Which of 10 crystals that contain selenium has a density of 5.245 g/cm³, within 0.100 g/cm³? To find out, I calculated the density of the candidates one at a time with MS2 in VASP. The table below lists the mean atomic mass of each candidate, which was known beforehand:

```
candidate,mean atomic mass (u)
Mg4HfTiSe8 (P222_1),68.24
Sb2SeO2 (I4/mmm),70.90
AlAgSe2 (I-42d),73.20
Tl3AsSe3 (R3m),132.14
CdHgSeS (Pmm2),106.01
BaTiSe3 (P3m1),84.42
Hg3Te2Se (I-4m2),155.99
Cd4Te2SeS (P3m1),101.98
Cd3Hg2Se5 (I-4m2),113.33
Cd2TeSe (P3m1),107.85
```

In earlier results for crystals that contain selenium, the mean atomic masses and densities mostly rise together, a higher mean atomic mass going with a higher density. I used this when choosing among the candidates.

The search began with CdHgSeS, which gave 6.443 g/cm³.

The result being too high, the next candidate was AlAgSe2, which has a lower mean atomic mass (73.20 u). It gave 5.002 g/cm³.

A straight line through the last two results puts the target at a mean atomic mass of about 78.73 u. Of the candidates left, BaTiSe3 comes nearest, at 84.42 u, and it gave 5.230 g/cm³.

This is the crystal sought. The search took three runs in total.